This search looks for the biaxial strain in its plane giving Al2SeS (single layer) a mean nearest-neighbour distance of 2.4026 Å, with a tolerance of 0.0020 Å. Each run is an r2SCAN calculation in VASP. Worth bearing in mind that runs are limited to -2, -1, 0, +1 and +2 %.

We begin at 0 %, which gives 2.3798 Å.

Current result too low. Physically, stretching a crystal usually moves its atoms apart. That points towards +2 %, which returns 2.4020 Å.

That is within the tolerance of the target, so the search stops here after two runs.